**Tuning the lattice parameter c of Ba2ZrHfO6 (P4/mmm) by pressure**

The lattice parameter c of Ba2ZrHfO6 (P4/mmm) is to reach 8.4339 Å, within 0.0050 Å, by a suitable choice of pressure. Calculations with MACE-MPA-0 in MACE 0.3.16 find it. We may compute the crystal at 0, 1.5, 3, 4.5 and 6 GPa and at no other setting.

We begin at 0 GPa and obtain 8.4627 Å. So far the result is too high, and pressure usually shortens the lattice parameters. This points to 3 GPa, which gives 8.4102 Å. By a straight line through the last two runs, the target lies at about 1.6 GPa. Running 1.5 GPa, the closest available, yields 8.4358 Å. So the setting sought is 1.5 GPa, where the value is 8.4358 Å. It took three runs to reach 8.4339 Å.